Runs at different values of the biaxial strain in the (001) plane were performed with PBE in VASP in order to bring the density of SrTiO3 (Imma) to 5.035 g/cm³, within 0.008 g/cm³. The set of settings for which runs are possible is limited to -2.4, -1.6, -0.8 and 0 %.

Starting at −1.6 %, the calculation yields 5.095 g/cm³. It is known that stretching a crystal usually lowers its density. With the value so far too high, −0.8 % was therefore calculated next, giving 5.039 g/cm³. This is within the tolerance of the target, 5.035 g/cm³, and the search was ended after two runs.